The task was to find, by calculation with LDA in the unnamed plane-wave code, the uniaxial strain along z at which YN (rock salt) has a pressure of 5.3 GPa within 0.4 GPa. Keep in mind that we can run it at -3, -2.5, -2, -1.5, -1, +0.5, +1.5, +2 and +2.5 %, and at no other setting.

At -1.5 %, the first calculation gave 2.9 GPa.

The value so far is too low. Since stretching a crystal lowers the pressure in it, the next setting belongs on the side that corrects this, so I tried -3 %, which gives 6.3 GPa.

Going by a straight line through the last two points, the target should be reached near -2.56 %. The nearest available setting, -2.5 %, gave 5.1 GPa.

This result is close enough to 5.3 GPa, so no further runs are needed. The search took three runs in total.